The question addressed here was at which biaxial strain in the (001) plane the volume per atom of MoB (Cmcm) would equal 10.11 Å³ to within 0.02 Å³. It was answered with rev-vdW-DF2 calculations in VASP 6.6.1. The grid of settings comprised -1.6, -0.8, 0, +0.8 and +1.6 % only.

At -0.8 %, the initial calculation yielded 10.23 Å³. The run so far had given a value that was too high. The next setting, -1.6 %, was taken on the side indicated because stretching a crystal usually gives it more volume. It yielded 10.12 Å³. The result met the target of 10.11 Å³ within the tolerance, so no further runs were made.